To find a crystal with an ionisation energy of 4.454 eV (within 0.100 eV) among 13 films that contain bismuth, I ran PBEsol calculations in Quantum ESPRESSO, one candidate after another.

The candidates' mean nearest-neighbour distances, from calculations done earlier, are set out in this table:

```
candidate            crystal structure                    film  mean nearest-neighbour distance (Å)
Bi2O3(001)                        Pccn                   8.4 Å                                 2.11
GaInBi2(11-20)                    P3m1                   6.9 Å                                 2.78
Sc2BiBrO4(101)                  P4/mmm                   3.6 Å                                 2.09
SrMg2Bi2(11-20)                  P-3m1                   4.8 Å                                 2.97
BiVO4(001)                      I4_1/a                   5.8 Å                                 1.81
Na2YBiS4(11-20)                      –   8 Å, Y at the surface                                 2.66
SrBi2O6(11-20)                   P-31m                  11.2 Å                                 2.12
Bi2SO2(101)                     I4/mmm                   7.3 Å                                 2.29
AgBiO2(010)                       C2/m                   3.5 Å                                 2.03
Rb5Sr2Bi3(100)                  I4/mmm                  11.7 Å                                 3.55
GaBiO3(11-20)                      R3c                   5.5 Å                                 1.94
Ga5In3Bi2N10(11-20)                  –  8 Å, Bi at the surface                                 1.97
NaBiS2(11-20)                        –  8 Å, Bi at the surface                                 2.63
```

Past results for films that contain bismuth show the mean nearest-neighbour distance and ionisation energy moving in opposite directions for the most part, with a larger mean nearest-neighbour distance generally meaning a lower ionisation energy. That shaped the order of the search.

The first candidate was AgBiO2(010), with an ionisation energy of 4.976 eV. Being above the target, this pointed towards a larger mean nearest-neighbour distance, so I took Bi2SO2(101) next, with a mean nearest-neighbour distance of 2.29 Å, and got 4.934 eV. That is too high, so the next candidate had a larger mean nearest-neighbour distance: NaBiS2(11-20), at 2.63 Å. It gave 4.797 eV. Drawing a straight line through the two latest results gives about 3.48 Å for the mean nearest-neighbour distance. Rb5Sr2Bi3(100), at 3.55 Å, is the nearest of the remaining crystals, and its result was 2.502 eV. A linear estimate based on the last two runs points to a mean nearest-neighbour distance of about 2.77 Å, so I took GaInBi2(11-20), whose mean nearest-neighbour distance of 2.78 Å is the nearest remaining. It gave 4.478 eV. So this is the crystal in question, and the search ended after five runs.